Finding the biaxial strain in the (100) plane at which ScNbPb2O6 (Amm2) reaches a given volume per atom

Runs with MACE-MPA-0 in MACE were made to find the biaxial strain in the (100) plane at which ScNbPb2O6 (Amm2) had a volume per atom of 13.96 Å³, within 0.04 Å³. The workflow allowed runs at -4.5, -3, -1.5 and 0 % and at no other settings.

Starting at -1.5 %, the calculated value was 14.26 Å³. The run left the value too high. As stretching a crystal usually gives it more volume, the setting was moved to -4.5 %, and the result was 13.71 Å³.

The last two runs, joined by a straight line, pointed to about -3.1 %. At -3 %, the closest available setting, the result was 13.98 Å³. The result lay close enough to the target of 13.96 Å³, so the search stopped here.